There are 9 candidates, all of them crystals that contain rubidium. We want one with a mean nearest-neighbour distance of 3.345 Å, accurate to 0.030 Å. The calculations use rSCAN, run in GPAW.

We already have the mean atomic mass for each crystal. It is shown in the table.

```
candidate	mean atomic mass (u)
RbH (rock salt)	43.2
RbK3F4 (Pm-3m)	34.8
Rb2Te (antifluorite)	99.5
RbF (rock salt)	52.2
Rb2Se (antifluorite)	83.3
Rb3KF4 (Pm-3m)	46.4
Rb2S (antifluorite)	67.7
RbZnF3 (cubic perovskite)	41.6
RbBr (rock salt)	82.7
```

For crystals that contain rubidium, earlier results link the mean atomic mass to the mean nearest-neighbour distance. A higher mean atomic mass mostly comes with a larger mean nearest-neighbour distance. The search follows this trend.

First we take RbBr. Its mean nearest-neighbour distance is 3.458 Å.

Too high. Next comes RbF, with a lower mean atomic mass of 52.2 u. It yields 2.805 Å.

Too low. Next comes Rb2S, with a higher mean atomic mass of 67.7 u. It yields 3.362 Å.

The result agrees with the target 3.345 Å within the tolerance. The search ends with this crystal after three runs.